For CdMoSiO6 (P312), the question is which strain along [1-100] under uniaxial stress yields a band gap of 1.759 eV, within 0.007 eV. The answer is sought through PBEsol calculations performed with ABINIT 10.8.3. Only the settings 0, +1.2, +2.4 and +3.6 % are accessible to the calculations.

A first calculation is made at +1.2 %, with the result 1.772 eV.

The first value lies above the target. To determine which way to proceed, a second calculation is made at +2.4 %, giving 1.739 eV.

No available setting meets the tolerance. The target of 1.759 eV lies between the results for +1.2 % and +2.4 %, which are neighbouring settings, yet neither result is close enough. The nearest is +1.2 %, with 1.772 eV. Linear interpolation between the two results reaches the target at about +1.7 %.